Our question concerns K2Zn6O7 (P4_2/mnm): what biaxial strain in the (100) plane brings its volume per atom to 12.844 Å³, give or take 0.020 Å³? To find out, we run PBEsol calculations in VASP. For this task, the runs have been set up at -1.5, -0.75, 0, +0.75 and +1.5 % and at no other settings.

We begin with a run at 0 %, which gives 12.981 Å³.

Our current result is too high, and we know that stretching a crystal usually gives it more volume. This tells us which side of the range to search, and the next run, with −1.5 %, gives 12.842 Å³.

This lies within the tolerance of the target, so the search ends here.

Interpolated between the runs, the setting for exactly 12.844 Å³ comes out at around −1.478 %.